# Progress on screening crystals of space group P-42m by band gap

Which of these 8 crystals of space group P-42m has a band gap of 2.668 eV, within 0.100 eV? We calculate the band gap one candidate at a time with SCAN in VASP.

The table below collects the volume per atom of each candidate, taken from earlier calculations.

```
candidate  volume per atom (Å³)
Si5GeSn2                   23.6
HfSn3O8                    11.2
Si5Sn2Pb                   25.5
Si6GeSn                    22.0
Mg4Te2SeS                  28.5
Si5Sn2C                    20.1
ScGaB2N4                    9.0
GeSnPb6                    37.8
```

Previous calculations on crystals of space group P-42m show a pattern: where the volume per atom is larger, the band gap is mostly smaller. This steers our choice. We began with Si5Sn2C, whose band gap comes out at 0.000 eV. The value is too low, so we went for ScGaB2N4, which has a smaller volume per atom of 9.0 Å³. It gives 2.685 eV. That matches the target of 2.668 eV, so this crystal is our answer and the search is done.